Which of 9 films with (001) faces has a density of states near the Fermi level of 0.7 states/eV per atom, to within 0.1 states/eV per atom? We calculate the density of states near the Fermi level for one candidate at a time, using PBEsol in Quantum ESPRESSO 7.5. From earlier calculations we have the mean nearest-neighbour distance for each candidate. These values are shown below.

| candidate | crystal structure | film | mean nearest-neighbour distance (Å) |
|---|---|---|---|
| Y(001) | fcc | 12.4 Å | 3.433 |
| NbC(001) | rock salt | 6.7 Å | 2.153 |
| Ir(001) | fcc | 17.3 Å | 2.675 |
| YSc(001) | – | 10 Å, Sc at the surface | 3.255 |
| MoGe2(001) | – | 8 Å, Ge at the surface | 2.644 |
| PdAs2(001) | Pa-3 | 12.0 Å | 2.440 |
| AlAs(001) | rock salt | 10.5 Å | 2.557 |
| W3Mo2(001) | C2/m | 10.0 Å | 2.635 |
| TaW2(001) | Fmmm | 20.3 Å | 2.719 |

To guide the choice, we use what earlier results for films with (001) faces show, namely that a larger mean nearest-neighbour distance usually comes with a higher density of states near the Fermi level. Beginning with PdAs2(001), we find 0.3 states/eV per atom. This is too low, so we turn to a crystal with a larger mean nearest-neighbour distance: MoGe2(001), whose mean nearest-neighbour distance is 2.644 Å. It gives 0.7 states/eV per atom. This is the crystal we were looking for, and it took two runs to find it.